The biaxial strain in the (110) plane required for a given in-plane stress of Hf3NbO8 (P-4m2)

For Hf3NbO8 (P-4m2), the biaxial strain in the (110) plane is sought at which the in-plane stress equals -6.155 GPa, within 0.800 GPa. Calculations with PET-MAD-S 1.6, carried out in UPET, provide the answer. Calculations can be performed only at the following settings: -1.6, -0.8, +0.8 and +1.6 %.

At +0.8 %, the starting point, the result is 3.256 GPa.

The value obtained so far is too high. Since more stretching needs more tensile stress, the next run is made at -0.8 %, which gives -3.848 GPa.

A straight line through the last two runs reaches the target at about -1.32 %. The nearest available setting is -1.6 %, which gives -7.968 GPa.

No available setting meets the tolerance. The results for -1.6 % and -0.8 %, which are neighbours, enclose the target of -6.155 GPa, and linear interpolation between them places it at about -1.25 %. The nearest result is that of -1.6 %, namely -7.968 GPa.